Finding the volume per atom that gives Sb (fcc) a chosen pressure

The pressure of Sb (fcc) is to be brought to 2.8 GPa, within 0.7 GPa, by a suitable choice of volume per atom. The calculations use RPBE in the unnamed code. Calculations can be run only at the settings 24.71, 25.833, 26.957, 28.079, 28.08, 29.203, 30.326 and 31.45 Å³, so the answer has to be taken from among these values.

A first run is made at 28.08 Å³. It gives 0.0 GPa. Here the value is too low, and a smaller volume means a higher pressure. This points to 26.957 Å³ as the next setting, which yields 2.6 GPa. The result lies within the tolerance, and the search stops here.